**Finding the pressure that gives Sc2Al3B3N8 (Pm) a target lattice parameter c**

The search looks for the pressure that brings the lattice parameter c of Sc2Al3B3N8 (Pm) to 9.16 Å within 0.01 Å, using MACE-MPA-0 calculations in MACE. Only the settings 0, 2, 4 and 8 GPa are available for runs.

The first run, at 0 GPa, gives 9.29 Å. With the value too high, the search moves toward 2 GPa because pressure usually shortens the lattice parameters. That run gives 9.25 Å. Drawing a straight line through the last two runs puts the target at about 6.5 GPa. The run at 8 GPa, nearest to it, gives 9.16 Å. That is close enough to 9.16 Å, and no further runs are made.